# Share of O replaced by S as a control on the density of Na2O (antifluorite)

Calculations with PBE in VASP serve to locate the share of O replaced by S at which Na2O (antifluorite) reaches a density of 1.910 g/cm³, within 0.030 g/cm³. Only the settings 0, 25, 75 and 100 % were available for the runs.

The search begins at 100 %, with a result of 1.828 g/cm³. A value below the target came from the very first run, which used an extreme setting. Only the settings on the opposite side are left, and 25 % is tried next, giving 2.173 g/cm³. The last two runs, joined by a straight line, point to about 82 %. The run is made at 75 %, the nearest available setting, with a result of 1.924 g/cm³. This is within the tolerance, and the search ends after three runs.